## Adjustment of thickness of a film with (11-20) faces to set the mean nearest-neighbour distance of WSi2 (P6_222)

Target: mean nearest-neighbour distance of WSi2 (P6_222) equal to 2.518 Å ± 0.001 Å, varying the thickness of a film with (11-20) faces. Method: PBEsol, run in the unnamed plane-wave code. Only the settings 3.1, 5.3, 7.6 and 9.9 Å can be computed.

The first run, at 9.9 Å, gives 2.523 Å.

An extreme setting was used first and gave a value above the target. The search is thus confined to the settings on the opposite side, of which 5.3 Å is taken next. It yields 2.518 Å.

With this result the target of 2.518 Å is reached within the tolerance, and the search stops.